# Strain along [100] under uniaxial stress as a handle on the transverse strain of Sr3Ti2SnO9 (P4/mmm)

The goal is to find the strain along [100] under uniaxial stress at which the transverse strain for Sr3Ti2SnO9 (P4/mmm) comes to -0.65 %, within 0.07 %. I ran rigid-ion Morse calculations in LAMMPS at several settings. For reference, the setup only allows runs at -2.4, -1.2, +1.2 and +2.4 %.

First run: -1.2 %, giving 0.36 %. As the value is too high and a crystal that is stretched in one direction usually shrinks across it, the search shifts to +2.4 %. That run gave -0.66 %. So the answer is +2.4 %, where the value comes out at -0.66 % (-0.65 % wanted), after two runs.